We look for a crystal among 12 crystals that contain aluminium with a band gap of 1.819 eV, to within 0.200 eV. Each run covers one candidate, with PBE+D3(BJ)-ATM in the unnamed plane-wave code. Known mean atomic masses of the candidates:

| candidate | mean atomic mass (u) |
|---|---|
| AlSb (zinc blende) | 74 |
| AlGaIn2Se6 (P-6m2) | 80 |
| AlN (zinc blende) | 20 |
| AlGaIn2O6 (P-6m2) | 42 |
| AlPO4 (I-4) | 20 |
| AlN (wurtzite) | 20 |
| GaAlSb2 (P-4m2) | 85 |
| AlAs (wurtzite) | 51 |
| AlGaIn2AsP3 (Cm) | 62 |
| Al2In2AsP3 (Cmm2) | 56 |
| AlAu2 (I4/mmm) | 140 |
| AlGaIn2S6 (P-6m2) | 52 |

Earlier results for crystals that contain aluminium show that those with a higher mean atomic mass mostly have a smaller band gap. This guides the choice.

The first candidate is AlPO4, with a band gap of 5.848 eV.

The result is above the target, so the next candidate has a higher mean atomic mass. GaAlSb2, at 85 u, gives 0.454 eV.

The last two results, joined by a straight line, point to a mean atomic mass near 69 u. Among those left, AlSb at 74 u is closest, and it gives 1.222 eV.

Linear estimate from the last two results: mean atomic mass about 65 u. Nearest remaining: AlGaIn2AsP3, with 62 u, giving 0.986 eV.

The result for AlGaIn2AsP3 runs against the rule of thumb, showing that mean atomic mass is not the only factor. We continue. Since the value is too low, we pick AlGaIn2O6, whose mean atomic mass is lower at 42 u. The result is 1.753 eV.

This crystal is therefore the one looked for. Search complete after five runs.